Search over biaxial strain in the (100) plane for a set volume per atom of WMoN2 (Pmc2_1)

Goal for WMoN2 (Pmc2_1): find the biaxial strain in the (100) plane that gives a volume per atom of 9.7 Å³, to within 0.1 Å³. Runs are done in the unnamed code at the r2SCAN level. The available settings are -3, -1.5, 0, +1.5 and +3 %, and no others can be run.

Beginning with +3 %, the value comes out at 10.6 Å³. Stretching a crystal usually gives it more volume. With the value too high, that points to +1.5 % as the next setting. Result: 10.3 Å³. Straight-line estimate: −1.5 %. The run at −1.5 %, nearest to it, yields 9.9 Å³. On a linear estimate the target lies at about −3.0 %. The closest setting that can be run is −3 %: 9.7 Å³. That is within the tolerance of the target, so the search stops here.